Target formation energy among crystals of space group P2_1/c

Target: a formation energy of −0.7060 eV/atom within 0.1000 eV/atom, among 13 crystals of space group P2_1/c. Each candidate is calculated in turn with PBEsol in Quantum ESPRESSO. Values of mean nearest-neighbour distance for the candidates, taken from earlier calculations:

| candidate | mean nearest-neighbour distance (Å) |
|---|---|
| NaAuCl4 | 2.384 |
| BaLa2HfO6 | 2.185 |
| WMoO6 | 1.896 |
| CsHSO4 | 1.573 |
| Bi2O3 | 2.181 |
| K2SnCl6 | 2.607 |
| ZrO2 | 2.083 |
| KAuCl4 | 2.438 |
| LiScI2N2 | 2.113 |
| MnIrS4 | 2.233 |
| PdSeS | 2.280 |
| OsSbS | 2.416 |
| HfWO4 | 2.008 |

Earlier results for crystals of space group P2_1/c show that a larger mean nearest-neighbour distance mostly goes with a higher formation energy. This guides the choice among the candidates.

The first candidate is PdSeS, with a formation energy of −0.2868 eV/atom. The result is too high, so Bi2O3 follows, with a smaller mean nearest-neighbour distance of 2.181 Å. It yields −1.2259 eV/atom. A straight line through the last two results puts the target at a mean nearest-neighbour distance of about 2.236 Å. Of those left, MnIrS4 comes nearest (2.233 Å) and gives −0.6705 eV/atom. With the result inside the tolerance of the target, this crystal is the one sought. The search took three runs.